We search for the pressure that brings the density of AlP (zinc blende) to 2.405 g/cm³. The tolerance is 0.004 g/cm³. All runs use PET-MAD-S 1.6+D3(BJ) in UPET. The settings available for runs are 0, 1, 2 and 3 GPa, and no others.

We start at 0 GPa. The result is 2.378 g/cm³. The value so far is too low. We know that pressure raises the density. This points to 2 GPa as the next setting. It gives 2.433 g/cm³. A linear estimate from the last two runs points to about 1.0 GPa. We run at 1 GPa, the closest setting available. The result is 2.406 g/cm³. This is within the tolerance of the target, 2.405 g/cm³. The search ends here, after three runs.

The table below lists all runs in the order they were made.

```
pressure (GPa)	density (g/cm³)
0	2.378
2	2.433
1	2.406
```